Among 9 crystals that contain gallium, which reaches a band gap of 2.4 eV to within 0.1 eV? CP2K 2026.2 calculations with PBEsol, one candidate at a time, will tell. Geometries come from an earlier relaxation with r2SCAN.

The candidates and their known mean atomic mass:

| candidate | structure | mean atomic mass (u) |
|---|---|---|
| Ga4Sb3As2N3 | Cm | 69.67 |
| Ga5As3P2 | Imm2 | 63.53 |
| Nb3Ga | Pm-3n | 87.11 |
| AlGaIn4As6 | Cm | 83.79 |
| Ga5AsP3N | Imm2 | 53.05 |
| AlGa4InAs6 | P3m1 | 72.52 |
| GaAlN2 | P3m1 | 31.18 |
| GaAs | zinc blende | 72.32 |
| BaGaBO4 | Pnma | 40.27 |

Among crystals that contain gallium, a higher mean atomic mass has mostly gone with a smaller band gap in earlier results, and the search uses this.

The first candidate is Ga5AsP3N, with a band gap of 0.4 eV.

Too low, so next comes a crystal with a lower mean atomic mass: GaAlN2, at 31.18 u. It gives 2.5 eV.

This crystal matches the target value 2.4 eV, so the search stops after two runs.